The task was to find, by calculation with r2SCAN in VASP 6.6.1, the strain along [001] under uniaxial stress at which NbO2 (I4_1/a) has a band gap of 0.426 eV within 0.008 eV. I should say that runs are possible at -2.4, -1.6, -0.8 and 0 % and at nothing in between.

The first run was at 0 %, with a result of 0.519 eV. The first run was at one end of the available settings, and its result came out too high. That leaves only the settings on one side, so the next run used -1.6 %, which gives 0.421 eV. That meets the target within the tolerance, so there was no need to go further. In all, the search used two runs. Interpolating between the runs, exactly 0.426 eV would be reached at about -1.518 %.